Using HSE06 in VASP, we calculate the minimum direct gap of 14 crystals of three elements one after another until one reaches 4.48 eV within 0.20 eV. We use crystal structures that were previously relaxed with PBE.

For every candidate, the mean atomic mass is already known and appears in the following table.

```
candidate  structure  mean atomic mass (u)
CdHgS2          P3m1                 94.28
Cu4SnP10         R3m                 45.51
LuNbO4          Cmmm                 55.31
Sb2Te2Se          Cm                115.54
Zn3CdO4         P3m1                 46.57
ZrSiO4        I4_1/a                 30.55
Cd4TeSe3        P3m1                101.77
AlIn2P3        I-4m2                 58.26
PbSb2O6        P-31m                 60.75
AlIn3As4       P-43m                 83.89
AlTlCl4       I4/mcm                 62.19
Al4Sb3As        P3m1                 68.52
ScNbO4          Cmmm                 33.64
Al3AsP2        I-4m2                 36.30
```

Earlier results for crystals of three elements show that those with a higher mean atomic mass mostly have a smaller minimum direct gap, and this trend guides the choice among the candidates. For Cu4SnP10, the first candidate, we obtain a minimum direct gap of 1.57 eV. Since the result is too low, the next candidate has a lower mean atomic mass. For ZrSiO4 (30.55 u), we obtain 6.04 eV. A linear estimate from the last two points suggests a mean atomic mass near 35.77 u. The closest remaining candidate is Al3AsP2, at 36.30 u, giving 2.61 eV. The last two results place the target at a mean atomic mass of about 33.17 u on a straight line. Nearest among the remaining crystals is ScNbO4 (33.64 u), which gave 3.58 eV. Search terminated without result. From the results so far and the search rule, the sought crystal should have a mean atomic mass between 30.55 u and 33.64 u. None of the untried candidates falls in this interval. Closest value obtained: 3.58 eV, for ScNbO4.